### Matching a target volume per atom within a set of crystals that contain germanium

The task: find, among 15 crystals that contain germanium, one with a volume per atom of 25.22 Å³, to within 0.60 Å³. Each candidate is calculated separately with PBEsol in VASP. We already have the mean atomic mass for all candidates. They are listed here.

```
candidate       structure  mean atomic mass (u)
Ba2SiGeN4             I-4                  53.9
Ni3WSi3Ge              Pm                  64.6
Zn2GePbO6              R3                  50.7
TiPtSiGe               Pm                  85.9
Si5Ge2SnC2            R3m                  42.8
Pd3Ge          Cu3Au type                  98.0
Cd2Ge2Te3Se          Pmmm                 104.0
MgZn2Si2GeP6           Cm                  39.1
CdAu2GeTe4           Pmm2                 136.2
Ti2TaNi2PdGe3        Amm2                  79.8
CdGeSe3               R3c                  84.4
Mg2ZrGeN4              Cm                  33.6
SiGe7                Pmm2                  67.1
Ge2SnTe3           I4/mmm                 107.8
Fe2Ge            P6_3/mmc                  61.4
```

For crystals that contain germanium, a higher mean atomic mass mostly means a larger volume per atom. We use this to choose the next candidate.

The first candidate is SiGe7. Its volume per atom comes out at 22.37 Å³. Since the result is too low, we choose a crystal with a higher mean atomic mass. This is Ti2TaNi2PdGe3, at 79.8 u. Its result is 14.20 Å³. This is further from the target, not closer. So mean atomic mass does not explain everything. The search continues after Ti2TaNi2PdGe3. Since the result is too low, we choose a crystal with a higher mean atomic mass. This is Ge2SnTe3, at 107.8 u. Its result is 27.62 Å³. A straight line through the last two results reaches the target at a mean atomic mass near 102.8 u. The closest candidate still left is Cd2Ge2Te3Se (104.0 u), which gives 25.37 Å³. So the search ends with this crystal, close enough to 25.22 Å³.